Determination of the pressure at which YRh2Si2 (I4/mmm) attains a specified density

The density of YRh2Si2 (I4/mmm) is to be brought to 7.25 g/cm³, within 0.01 g/cm³, by adjusting the pressure. Each run is an r2SCAN calculation in VASP. Results can be obtained at 0, 2, 4 and 6 GPa and at no other setting.

The first calculation, at 0 GPa, yields 7.17 g/cm³. It is known that pressure raises the density. With the current value too low, the appropriate next setting is therefore 4 GPa, giving 7.33 g/cm³. A straight line through the last two runs reaches the target at about 2.0 GPa. The nearest available setting, 2 GPa, gives 7.25 g/cm³. This falls within the tolerance of the target, so the search ends.